Calculations with PBEsol in the unnamed code, made one candidate at a time, are used to find which of 16 crystals of space group P3m1 reaches a bulk modulus of 217.2 GPa, within 6.0 GPa.

For each candidate, the mean nearest-neighbour distance has already been calculated. Those values are as follows.

```json
[
  {"candidate": "In6AsPN4", "mean nearest-neighbour distance (Å)": 2.24},
  {"candidate": "MgCdSe2", "mean nearest-neighbour distance (Å)": 2.59},
  {"candidate": "MgZnHgTe3", "mean nearest-neighbour distance (Å)": 2.71},
  {"candidate": "HfTiPC", "mean nearest-neighbour distance (Å)": 2.29},
  {"candidate": "AuPd2Sn", "mean nearest-neighbour distance (Å)": 2.72},
  {"candidate": "GaB3As4", "mean nearest-neighbour distance (Å)": 2.11},
  {"candidate": "Ag2RhIr", "mean nearest-neighbour distance (Å)": 2.68},
  {"candidate": "TaSi2C3", "mean nearest-neighbour distance (Å)": 1.93},
  {"candidate": "Zn5CdTe5S", "mean nearest-neighbour distance (Å)": 2.57},
  {"candidate": "MgHgS2", "mean nearest-neighbour distance (Å)": 2.48},
  {"candidate": "HfMo2SiC4", "mean nearest-neighbour distance (Å)": 2.00},
  {"candidate": "FeCoNi", "mean nearest-neighbour distance (Å)": 2.46},
  {"candidate": "Zn5HgTe3Se3", "mean nearest-neighbour distance (Å)": 2.52},
  {"candidate": "GePbC2", "mean nearest-neighbour distance (Å)": 2.07},
  {"candidate": "Ga5InAs6", "mean nearest-neighbour distance (Å)": 2.47},
  {"candidate": "Ge2Pb3C", "mean nearest-neighbour distance (Å)": 2.51}
]
```

Earlier results for crystals of space group P3m1 show that those with a larger mean nearest-neighbour distance mostly have a lower bulk modulus, which helps to guide the choice.

1. First up is Ag2RhIr: its bulk modulus comes out at 196.3 GPa.
2. That is too low, so the next candidate should have a smaller mean nearest-neighbour distance: MgCdSe2, with 2.59 Å. It gives 49.4 GPa.
3. The result for MgCdSe2 moved away from the target, against the rule of thumb, so the mean nearest-neighbour distance is not all that counts. The search goes on. To bring the value up, the next choice has a smaller mean nearest-neighbour distance: TaSi2C3, at 1.93 Å, giving 213.7 GPa.

That settles it: this is the crystal that meets the target of 217.2 GPa.